I wanted to know at which pressure the lattice parameter a of Al (fcc) reaches 3.94 Å, within 0.01 Å. I answered this with calculations using LDA in Quantum ESPRESSO 7.5. I can only run the calculation at the following settings: 0, 3, 6 and 9 GPa.

A first calculation at 0 GPa gives 3.98 Å. So far the value is too high. Since pressure usually shortens the lattice parameters, I moved to 6 GPa, which gives 3.90 Å.

Drawing a straight line through the last two points puts the target at about 3.0 GPa. At 3 GPa, the closest available setting, the result is 3.94 Å. The result meets the target of 3.94 Å within the tolerance, so the search ends after three runs.